I want the volume per atom of CoPtO2 (R-3m) to come to 10.129 Å³, within 0.009 Å³, and I search for the pressure that achieves this with rev-vdW-DF2+U calculations in VASP 6.6.1. Keep in mind that the calculations cover just 0, 1.5, 3 and 4.5 GPa. Values in between were not computed.

At 0 GPa, the first result is 10.311 Å³. The value so far is too high. Since pressure lowers the volume per atom, I know which side to search on, and I try 1.5 GPa next. It gives 10.247 Å³.

I fit a straight line to the last two runs and read off about 4.3 GPa. The run at 4.5 GPa, the nearest available setting, gives 10.125 Å³. This is close enough. The answer is 4.5 GPa, with 10.125 Å³.